# Matching a target minimum direct gap within a set of crystals that contain platinum

We search 15 crystals that contain platinum for a crystal with a minimum direct gap of 1.2 eV, accepting deviations up to 0.1 eV. Each candidate is calculated separately with r2SCAN in VASP 6.6.1. As a preliminary step, the crystal structures had been relaxed with PBE, and these structures were then used unchanged.

For every candidate the mean atomic mass is known in advance, and it is given in the table below.

```
candidate    structure  mean atomic mass (u)
CaZnPt2F12         P-1                    45
ZnHgPt2F12         P-1                    55
Rb2PtS2           Immm                    86
HfPtSe2S2         Imm2                    99
KNaPt4Se3S3         Cm                    98
K2PtF6           P-3m1                    43
Zr3PtS8           R-3m                    60
Zr2NiPtSn2         R3m                   112
ZnPtF6             R-3                    47
CdPtF6             R-3                    53
PtSiS            P2_13                    85
PtSnSe4           Imma                   105
Na2PtO3           Fddd                    48
ZnCdPt2F12         P-1                    50
PtS           P4_2/mmc                   114
```

In earlier results for crystals that contain platinum, those with a higher mean atomic mass have mostly shown a smaller minimum direct gap, and the selection of candidates relies on this. The calculation for ZnPtF6, the first candidate, yields 2.4 eV. This is too high, so the next candidate should have a higher mean atomic mass. We choose Rb2PtS2, whose mean atomic mass is 86 u, and obtain 2.0 eV. The result is above the target, so we continue with PtS, a candidate with a higher mean atomic mass (114 u), and obtain 0.7 eV. The straight line through the last two results hits the target near 103 u in mean atomic mass. Of the crystals left, PtSnSe4 is nearest, with 105 u. It comes out at 0.6 eV. For PtSnSe4 the result departs from the target instead of approaching it, so the mean atomic mass cannot be all that matters. The search goes on from here. Because the last result is too low, we move to KNaPt4Se3S3, whose mean atomic mass of 98 u is lower. The calculation yields 1.2 eV. That agrees with the target of 1.2 eV closely enough, so this is the crystal in question, and the search stops.